Using PET-OMat-S in UPET, the density of Ru3WO8 (P2/m) is calculated at several values of the share of Ru replaced by Ir until it comes to 9.77 g/cm³, within 0.20 g/cm³. The calculations are limited to 0, 33.3, 66.7 and 100 %, and no other settings are possible.

The first run, at 0 %, gives 7.72 g/cm³. Next run: 33.3 %, which gives 8.79 g/cm³. It was chosen because the first run used a setting at one end of the range and gave too low a value, so all remaining candidates lie on one side. A straight line through the last two runs reaches the target at about 64 %. The nearest available setting is 66.7 %, which gives 9.88 g/cm³. Since this lies within the tolerance, the setting is accepted and the search ends.

The runs made so far are gathered in the following table, in order.

<table>
<tr><th>share replaced (%)</th><th>density (g/cm³)</th></tr>
<tr><td>0</td><td>7.72</td></tr>
<tr><td>33.3</td><td>8.79</td></tr>
<tr><td>66.7</td><td>9.88</td></tr>
</table>